## Which of the crystals of space group Amm2 has the wanted minimum direct gap

This part records a search among 9 crystals of space group Amm2 for a minimum direct gap of 5.25 eV, within 0.10 eV. Each candidate was calculated on its own with PBE0@PBE in GPAW. The geometries were relaxed with PBEsol in a separate step before I ran these calculations.

The mean atomic mass of each candidate was already known. I list it below.

```
candidate    mean atomic mass (u)
BaSrZr2O6                   50.34
KNbO3                       36.00
ZnCdS2O8                    30.83
AlGa3P4                     45.01
MgZn3O4                     35.56
GaInB2N4                    32.77
Mg7ZnTe2Se6                 60.28
Li2TaNbO6                   38.37
Zn3HgSe2S2                  77.35
```

For crystals of space group Amm2, the earlier data suggest a pattern: the mean atomic mass and the minimum direct gap mostly move in opposite directions. So when I needed a smaller minimum direct gap, I looked at candidates with a higher mean atomic mass.

I calculated ZnCdS2O8 first. The result was 6.53 eV.

That is too high, so I moved to a crystal with a higher mean atomic mass: AlGa3P4, at 45.01 u. It gave 2.92 eV.

From a linear estimate through the last two results, the target lies near a mean atomic mass of 35.86 u. The closest remaining candidate is KNbO3, at 36.00 u. It gave 5.30 eV.

Since this result is within the tolerance, I stopped here. This is the crystal the search was for.